# Which of the crystals of space group P6_3/mmc has the wanted bulk modulus

The question: which of 14 crystals of space group P6_3/mmc has a bulk modulus of 109.8 GPa, within 6.0 GPa? The bulk modulus is calculated with MACE-MPA-0 in MACE, for one candidate at a time.

The table shows the mean nearest-neighbour distance for every candidate, taken from earlier calculations.

| candidate | mean nearest-neighbour distance (Å) |
|---|---|
| Cu3Ir | 2.6025 |
| Ti2Zn | 2.6552 |
| Nb2SiAs | 2.5457 |
| AlInO3 | 1.9541 |
| NdAlAu | 2.8687 |
| NaTaO2 | 2.2112 |
| Zr2InSi | 2.7425 |
| LiTaO2 | 2.1373 |
| SrSnPb | 3.1521 |
| SrInSn | 3.0816 |
| GdZnTl | 2.9311 |
| Zr4AlN3 | 2.3719 |
| Mn3Si | 2.4695 |
| Ta2Al3C4 | 2.0433 |

Earlier work on crystals of space group P6_3/mmc helps here. In those crystals, the bulk modulus mostly falls as the mean nearest-neighbour distance rises. So we pick candidates accordingly. Our first choice is NaTaO2. The calculation gives 171.1 GPa. The result is above the target. We move to Cu3Ir, with a larger mean nearest-neighbour distance of 2.6025 Å. Its result is 167.5 GPa. This is above the target. Next comes GdZnTl, whose mean nearest-neighbour distance is larger: 2.9311 Å. It gives 56.2 GPa. Drawing a straight line through the last two results suggests a mean nearest-neighbour distance of about 2.7729 Å. Next is Zr2InSi, which comes nearest with 2.7425 Å. It returns 96.0 GPa. A straight line through the last two results puts the target at a mean nearest-neighbour distance of about 2.6771 Å. Of the candidates left, Ti2Zn comes nearest, at 2.6552 Å, and it gave 110.8 GPa. So this crystal is the one sought. We stop here.